# Volume per atom of MgSiO3 (Cmcm) as a function of strain along [100] under uniaxial stress

For MgSiO3 (Cmcm), the volume per atom is to be brought to 8.10 Å³ within 0.01 Å³ by choosing the strain along [100] under uniaxial stress. Runs use r2SCAN in VASP 6.6.1. The choice is restricted to -1.2, 0, +1.2 and +2.4 %.

Starting at +1.2 %, the value comes out at 8.18 Å³. -1.2 % is tried next because the value so far is too high and stretching a crystal usually gives it more volume. The result is 8.03 Å³.

The last two runs, joined by a straight line, point to about -0.1 %. The run is made at 0 %, the nearest setting, and gives 8.10 Å³. This lies close enough to the target of 8.10 Å³, and the search stops after three runs.